The aim is to establish, by PET-OMAD-S calculations in UPET, the strain along [001] under uniaxial stress at which the density of MgPbO2 (P4/nmm) equals 6.140 g/cm³ to within 0.009 g/cm³. For this study, calculations are possible at -1.6, -0.8, 0, +0.8 and +1.6 % and at no other setting.

At −1.6 % the result is 6.233 g/cm³.

It is known that stretching a crystal usually lowers its density. As the present value is too high, the next run uses 0 %, which returns 6.136 g/cm³. The result is within tolerance of the target of 6.140 g/cm³, and the search closes here.